I search for the strain along [0001] under uniaxial stress that brings the volume per atom of Ga3AlAs4 (P3m1) to 23.620 Å³ ± 0.030 Å³, calculating with GFN1-xTB in tblite. Runs are available at 0, +1.2, +2.4 and +3.6 % and at no other settings.

The first run, at +3.6 %, gives 23.976 Å³. My current result is too high, and stretching a crystal usually gives it more volume. I therefore chose +2.4 % and obtained 23.787 Å³. Fitting a straight line to the last two runs, I expect the target near +1.3 %. The run at +1.2 %, the nearest option, gives 23.600 Å³. This meets the target within the tolerance, which ends the search after three runs.

The table below lists every run described above, in the order I made them.

```
strain (%),volume per atom (Å³)
3.6,23.976
2.4,23.787
1.2,23.600
```